**Tuning the formation energy of ScInN2 (Cm) through the share of In replaced by Al**

Our aim is to find the share of In replaced by Al at which ScInN2 (Cm) has a formation energy of -1.4211 eV/atom, within 0.0400 eV/atom. To this end we carry out a series of PBEsol calculations in CP2K 2026.2. We should keep in mind that runs are possible only at 0, 33.3, 66.7 and 100 %.

At 0 %, the first calculation gives a value of -0.9274 eV/atom.

The first run was made at one end of the range of settings, and its value came out too high. Only settings on one side of it are left to try, so we turn next to 66.7 %, which gives -1.3959 eV/atom. The result therefore lies close enough to the target of -1.4211 eV/atom, and we stop after two runs.